# Tuning the lattice parameter b of Y2O3 (Pbcn) by share of O replaced by S

At which share of O replaced by S does the lattice parameter b of Y2O3 (Pbcn) come to 6.365 Å? The answer is found by calculations with PBEsol in VASP. A deviation of up to 0.040 Å is accepted. The available settings are limited to 0, 16.7, 50, 83.3 and 100 %.

Run one uses 0 %. It yields 5.729 Å.

The first run used the setting at one end of the range, and its value is too low. Only settings on one side of it remain. The next run uses 16.7 %. It gives 5.927 Å.

A straight line through the last two runs reaches the target at about 54 %. The nearest available setting is 50 %. The run at 50 % gives 6.260 Å.

The value approached the target but did not reach it. The setting is moved further, to 100 %. There the value is 6.806 Å.

The results at 50 % and 100 % bracket the target. The next run therefore uses 83.3 %, which lies between them. It gives 6.466 Å.

The target of 6.365 Å lies between the results for 50 % and 83.3 %. These two settings are neighbours in the available range. Neither result is within the tolerance. The closest is 83.3 %, with 6.466 Å. A straight line between the two results reaches the target at about 67 %.

Each run of the workflow has one row in the table below. The rows keep the order of the runs.

| share replaced (%) | b (Å) |
|---|---|
| 0 | 5.729 |
| 16.7 | 5.927 |
| 50 | 6.260 |
| 100 | 6.806 |
| 83.3 | 6.466 |